Matching a wanted ionisation energy within single layers

Among 12 single layers, I looked for one with an ionisation energy of 8.157 eV, within 0.090 eV. I calculated the ionisation energy with PBE0@PBE in GPAW, one candidate at a time. The geometries were relaxed with r2SCAN+D3(BJ) in a separate step before I ran these calculations.

Earlier calculations give the band gap for all candidates. I list them below.

| candidate | band gap (eV) |
|---|---|
| AlHO2 | 6.537 |
| BiBr3 | 4.493 |
| ZrSn3S8 | 2.499 |
| HfSeS | 2.346 |
| Bi3SbTe6 | 1.914 |
| CaH2O2 | 6.083 |
| ZrIN | 3.251 |
| AlCl3 | 7.860 |
| GaTe | 2.775 |
| HfS2 | 2.897 |
| GaS | 3.963 |
| GaSe | 3.588 |

Earlier results show that, among single layers, a larger band gap mostly goes with a higher ionisation energy. This guided which candidate I tried next.

For the first candidate, HfSeS, I obtained 6.666 eV. The value lies below the target, so I went on to BiBr3, whose band gap is larger (4.493 eV). It gave 8.108 eV. Since this result is within the tolerance, I stopped here. This is the crystal the search was for.